Question: at which share of Te replaced by S does the lattice parameter a of HgTe (zinc blende) come to 6.03 Å, within 0.03 Å? I answer it with PBEsol calculations in VASP. I can only run the calculation at 0, 25, 50, 75 and 100 %.

At 0 % the result is 6.52 Å. Since the first run sat at an extreme setting and gave too high a value, only one direction is left to search. The next run used 50 %. It gave 6.21 Å. Drawing a straight line through the last two results, I expect the target at about 79 %. At 75 %, the nearest setting, the result is 6.05 Å. That is within the tolerance, so I stop here.

All runs described above are listed below in the order I made them.

<table>
<tr><th>share replaced (%)</th><th>a (Å)</th></tr>
<tr><td>0</td><td>6.52</td></tr>
<tr><td>50</td><td>6.21</td></tr>
<tr><td>75</td><td>6.05</td></tr>
</table>